The strain along [100] under uniaxial stress needed for a given Fermi velocity of MnFeNiPt (Pmmm)

This section finds the strain along [100] under uniaxial stress at which the Fermi velocity of MnFeNiPt (Pmmm) comes to 4.79 ×10⁵ m/s, within 0.01 ×10⁵ m/s, using calculations with r2SCAN in VASP. Before these calculations, the structures were relaxed with a different method, PBE. Calculations are available only at 0, +0.8, +1.6 and +2.4 %.

A first run at 0 % yields 4.84 ×10⁵ m/s. At the first setting, which lies at the edge of the range, the value was too high. The search continues on the only side left, with +1.6 %, and the result is 4.75 ×10⁵ m/s. A linear estimate from the two latest runs gives about +0.89 %. Running at +0.8 %, the closest available setting, yields 4.80 ×10⁵ m/s. That is close enough to the target of 4.79 ×10⁵ m/s, and the search stops here.